Selecting one of the crystals of space group P1 that contain sulfur by its band gap

Among 11 crystals of space group P1 that contain sulfur, I looked for one with a band gap of 1.7 eV within 0.1 eV, calculating the band gap with PBE in VASP 6.6.1 for one candidate at a time.

The mean atomic mass of each candidate is already known and is listed in the table below.

| candidate | mean atomic mass (u) |
|---|---|
| Cu2PbS4 | 66.08 |
| Al3S4I | 42.01 |
| BaS | 84.70 |
| Zn4SeS3 | 54.58 |
| Li2S | 15.31 |
| MgCd2S3 | 57.55 |
| BeSn2S3 | 57.10 |
| HfSn3S8 | 65.92 |
| Mg4Zn3Be5S12 | 30.13 |
| Na2S | 26.01 |
| ZrS | 61.64 |

Within crystals of space group P1 that contain sulfur, earlier calculations show that the band gap mostly moves against the mean atomic mass, such that a higher mean atomic mass means a smaller band gap. The search followed this trend.

The search opened with Na2S, which yielded 2.2 eV. The value exceeds the target. I therefore chose a candidate with a higher mean atomic mass, namely Mg4Zn3Be5S12 (30.13 u), and obtained 3.4 eV. The calculation for Mg4Zn3Be5S12 departs from the rule of thumb, moving away from the target. Other factors besides the mean atomic mass evidently play a role. I proceeded with the search. Since the result is above the target, the next candidate was ZrS, with a higher mean atomic mass of 61.64 u. This gave 0.0 eV. Drawing a straight line through the two most recent points, I expect the target at a mean atomic mass of roughly 45.88 u. I therefore calculated Al3S4I, whose mean atomic mass of 42.01 u is the closest left, and obtained 2.4 eV. A straight line through the last two results puts the target at a mean atomic mass of about 47.74 u. Of the remaining candidates, Zn4SeS3 comes closest, at 54.58 u, and it gave 1.7 eV. This crystal is therefore the one I was looking for.